### Finding the right formation energy among crystals of four elements

Looking for a formation energy of -2.55 eV/atom within 0.10 eV/atom among 13 crystals of four elements, calculating one candidate at a time with MACE-MPA-0 in MACE 0.3.16. Each candidate's mean nearest-neighbour distance is known from previous calculations and listed below.

| candidate | structure | mean nearest-neighbour distance (Å) |
|---|---|---|
| Sc2SiGeO7 | Cm | 1.76 |
| Li3TaTe2Se2 | Cc | 2.54 |
| Zr2HfTiSe8 | I-42m | 2.60 |
| HfTa2SiC2 | P-3m1 | 2.30 |
| HfNbSiC | R3m | 2.36 |
| CrW2MoN4 | P-3m1 | 2.14 |
| CaAlInO4 | R3m | 2.02 |
| Ti3ZnCdO8 | R3m | 1.98 |
| CdCu2SiTe4 | I-42m | 2.63 |
| BaTiAl2O6 | P4/mmm | 2.00 |
| Zr2AlRh4Sb | R-3m | 2.66 |
| CaSn2PbO6 | P4/mmm | 2.20 |
| SrZrAl2O6 | P4/mmm | 2.00 |

For crystals of four elements, past results show mean nearest-neighbour distance and formation energy mostly rising together: a larger mean nearest-neighbour distance, a higher formation energy. That steers the search. HfNbSiC goes first and gives -0.62 eV/atom. Since the value exceeds the target, the next candidate is Sc2SiGeO7, whose mean nearest-neighbour distance is smaller at 1.76 Å. Its result is -3.02 eV/atom. From a straight line through the last two results, we'd want a mean nearest-neighbour distance near 1.88 Å. Ti3ZnCdO8 comes nearest (1.98 Å) and gives -2.56 eV/atom. This one fits -2.55 eV/atom within the tolerance, so the search ends here after three runs.